At which strain along [0001] under uniaxial stress does AlInO3 (R3m) reach a maximum zone-centre phonon frequency without LO shift of 634 cm⁻¹, within 1 cm⁻¹? We settle this with SevenNet-l3i5+D3(BJ) calculations done in SevenNet. The setup allows runs at -0.8, 0, +0.8 and +1.6 % only, and nothing in between.

A first run at 0 % yields 643 cm⁻¹.

That is too high, and one run does not tell us which way to go, so we made a second run at +0.8 %. It gives 634 cm⁻¹. That meets the target of 634 cm⁻¹ within the tolerance, which ends the search after two runs.